For Ge3C (Cm), which share of Ge replaced by Al brings the lattice parameter a to 12.19 Å, within 0.01 Å? Each trial is a GFN1-xTB calculation in tblite 0.8.0. The available settings are 0, 3.7, 5.56 and 11.11 %. There are no runs at any other setting.

The first run is at 5.56 % and gives 12.15 Å.

That is too low, and one run does not tell us which way to go. So a second run at 11.11 %: it gives 12.19 Å.

That is close enough to 12.19 Å, within the tolerance, so the search ends after two runs.